Which of 9 crystals of space group P4/nmm has an effective hole mass of 0.824 mₑ, within 0.050 mₑ? The effective hole mass is calculated for one candidate at a time, with PBE+D3(BJ) in VASP.

Earlier calculations give the minimum direct gap of each candidate. The table below lists them.

```
candidate  minimum direct gap (eV)
BiBrO                         2.37
CdSnO2                        1.32
BaSnF4                        3.56
SrO                           3.23
BaBiS2F                       0.94
BiIO                          1.86
LaBiTe2O                      0.78
LiHO                          4.37
ZnCdSn2O4                     1.14
```

In crystals of space group P4/nmm, the minimum direct gap and the effective hole mass mostly rise together, as earlier results show. Those with a larger minimum direct gap thus tend to have a larger effective hole mass. This guided the search.

The search begins with ZnCdSn2O4, which gives 0.660 mₑ. The result is below the target. So the next candidate has a larger minimum direct gap: CdSnO2, at 1.32 eV. It gives 0.800 mₑ. The crystal meets the condition. The search took two runs.